**Adjusting thickness of a film with (111) faces to bring Nb (bcc) to a target density of states near the Fermi level**

For Nb (bcc) I look for the thickness of a film with (111) faces that brings the density of states near the Fermi level to 0.928 states/eV per atom, give or take 0.020 states/eV per atom, using PBE in Quantum ESPRESSO. The settings available to me are 4.8, 6.7, 8.6 and 10.5 Å, and no others.

Starting point: 6.7 Å, giving 1.075 states/eV per atom. Too high. With a single run I cannot tell the direction, so I make a second run at 10.5 Å, which gives 1.297 states/eV per atom.

The last step went the wrong way. At 4.8 Å, on the opposite side, I get 0.926 states/eV per atom. That is within the tolerance, so I stop here after three runs.